**Search among crystals that contain titanium for a specified Young's modulus**

For a set of 10 crystals that contain titanium, a candidate with a Young's modulus of 275.23 GPa, within 8.00 GPa, was sought. The calculations were performed with SevenNet and SevenNet-0, one candidate at a time. For each candidate, the volume per atom obtained in earlier calculations is summarized in the table below.

```
candidate   structure  volume per atom (Å³)
Hf2Ti3TaN6         Cm                 10.57
TiRu2MoSi2     Pmc2_1                 14.35
LaYTi2S6        Fm-3m                 19.48
Ti2CdSnO6          R3                 13.01
TiWN             P3m1                 11.95
Ti3VO8           C2/m                 10.63
SrLaTiAlO6      F-43m                 11.64
Ba2TiTaO6       Fm-3m                 13.72
TiTaW2           P2/m                 16.63
ZrHf3Ti2N6       C2/m                 11.21
```

Among crystals that contain titanium, a larger volume per atom has been found in earlier results to go mostly with a lower Young's modulus, and the selection was guided accordingly.

1. A value of 68.10 GPa was obtained for the first candidate, Ti2CdSnO6.
2. The value being below the target, the next candidate was Hf2Ti3TaN6, which has a smaller volume per atom (10.57 Å³). It gave 273.07 GPa.

This crystal is therefore the one that was sought, and the search was ended.